The aim was to find, among 9 crystals that contain oxygen, one whose effective hole mass is 0.887 mₑ to within 0.080 mₑ. I used mBJ in VASP 6.6.1 and calculated one candidate at a time. For the structures I relied on a prior relaxation with HSE06.

Values of the band gap from earlier calculations are available for all candidates. They are listed here.

```
candidate         band gap (eV)
NbBiO4 (P2/c)               2.8
Zr3TiO8 (I-42m)             4.4
ScAuO2 (R-3m)               2.4
Li8GeSnO8 (Amm2)            5.3
SrWO4 (I4_1/a)              5.5
Mg5HgO6 (P-6m2)             0.9
HfO2 (Pca2_1)               6.1
BaPb3O4 (I4mm)              2.8
ZrO2 (Pca2_1)               4.8
```

Among crystals that contain oxygen, earlier results show that those with a larger band gap mostly have a larger effective hole mass. I used this to guide the choice.

1. For the first candidate, HfO2, the effective hole mass is 2.117 mₑ.
2. That is too high, so I turned next to a crystal with a smaller band gap: Zr3TiO8, whose band gap is 4.4 eV. It gives 1.950 mₑ.
3. Too high, so I looked for a smaller band gap and took ScAuO2 (2.4 eV). The result is 0.493 mₑ.
4. Since the result is too low, the next candidate has a larger band gap. I chose NbBiO4 (2.8 eV), which gives 0.908 mₑ.

I therefore take this crystal as the answer to the search, after four runs in total.